To identify the pressure giving a volume per atom of 20.708 Å³ (tolerance 0.060 Å³) for ScPdSb (half-Heusler), we performed optB88-vdW calculations in CP2K at several settings. Runs are available at 0, 1.5, 3 and 6 GPa and at no other settings.

At 0 GPa, the calculated value is 21.864 Å³. The current value is too high. As pressure lowers the volume per atom, the appropriate next setting is 3 GPa, and this yields 21.253 Å³.

A linear estimate based on the last two points places the target near 5.7 GPa. We therefore ran at 6 GPa, the closest setting available, and obtained 20.724 Å³. With the target of 20.708 Å³ now matched within the tolerance, the search ends after three runs.

The following table gives every run mentioned above, in the sequence in which the runs were carried out.

<table>
<tr><th>pressure (GPa)</th><th>volume per atom (Å³)</th></tr>
<tr><td>0</td><td>21.864</td></tr>
<tr><td>3</td><td>21.253</td></tr>
<tr><td>6</td><td>20.724</td></tr>
</table>